**Screen of crystals of space group I-4m2 that contain sulfur by band gap**

The target is a band gap of 1.8 eV, with a tolerance of 0.1 eV, among 12 crystals of space group I-4m2 that contain sulfur. Each candidate is calculated in turn with PBEsol in VASP 6.6.1. The mean atomic mass is already known for every candidate and is listed below.

```json
[
  {"candidate": "GeBiSbS4", "mean atomic mass (u)": 76},
  {"candidate": "NaLiZnS2", "mean atomic mass (u)": 32},
  {"candidate": "MnZn2S3", "mean atomic mass (u)": 47},
  {"candidate": "HfSeSN2", "mean atomic mass (u)": 64},
  {"candidate": "Hg7Se2S5", "mean atomic mass (u)": 123},
  {"candidate": "Be8Se5S3", "mean atomic mass (u)": 35},
  {"candidate": "Zn5Se2S3", "mean atomic mass (u)": 58},
  {"candidate": "Zn5SeS4", "mean atomic mass (u)": 53},
  {"candidate": "Pb5SeS4", "mean atomic mass (u)": 124},
  {"candidate": "DyNbS4", "mean atomic mass (u)": 64},
  {"candidate": "Mg2Zn3SeS4", "mean atomic mass (u)": 45},
  {"candidate": "ZrSO", "mean atomic mass (u)": 46}
]
```

Among crystals of space group I-4m2 that contain sulfur, a higher mean atomic mass has mostly gone with a smaller band gap in earlier results, and the search uses this as a guide. First in line is DyNbS4, with a band gap of 0.0 eV. The result falls short of the target. Moving to a lower mean atomic mass, the next candidate is NaLiZnS2 (32 u), which gives 2.0 eV. A straight line through the last two results puts the target at a mean atomic mass of about 35 u. Of the remaining candidates, Be8Se5S3 comes nearest (35 u), and it gives 2.3 eV. This does not fit the rule of thumb: the result for Be8Se5S3 is further from the target, showing that mean atomic mass alone does not settle it. The search continues. Since the value is above the target, a candidate with a higher mean atomic mass is chosen: Zn5SeS4, at 53 u. Its result is 1.8 eV. The search ends here, since this crystal meets the target of 1.8 eV.